Calculations with PBEsol in VASP are made, one candidate after another, to find which of 12 crystals that contain chromium reaches a Grüneisen parameter of 1.521 within 0.008. For each of the candidates, the formation energy is already known from previous calculations and is shown below.

| candidate | formation energy (eV/atom) |
|---|---|
| Cr3Mo (Fm-3m) | 0.06 |
| CrB (I4_1/amd) | -0.59 |
| CrSi2 (P6_222) | -0.47 |
| Cr3Sn (Pm-3n) | 0.22 |
| CrB (Cmcm) | -0.58 |
| CrMo3 (Fm-3m) | 0.06 |
| CrSi2 (P6_422) | -0.47 |
| Cr3Si (Pm-3n) | -0.40 |
| V3Cr (Fm-3m) | -0.04 |
| Cr3Ge (Pm-3n) | -0.17 |
| CaCrO4 (I4_1/amd) | -2.45 |
| Cr3W (Fm-3m) | 0.07 |

For crystals that contain chromium, previous results indicate that the Grüneisen parameter is mostly larger where the formation energy is higher. The choice of the next candidate is based on this trend.

The first calculation concerns V3Cr, and the result is 1.571. Being too high, this result points to a crystal with a lower formation energy. The choice falls on Cr3Ge (-0.17 eV/atom), which yields 1.708. Against the expected tendency, Cr3Ge lies further from the target. Evidently the formation energy does not determine the result alone. The search proceeds. A lower formation energy is called for, as the last value was too high. For CrB (I4_1/amd), with a formation energy of -0.59 eV/atom, the calculation gives 1.520. Its value lies within the tolerance, and this crystal is accordingly the one that was sought. The search required three runs.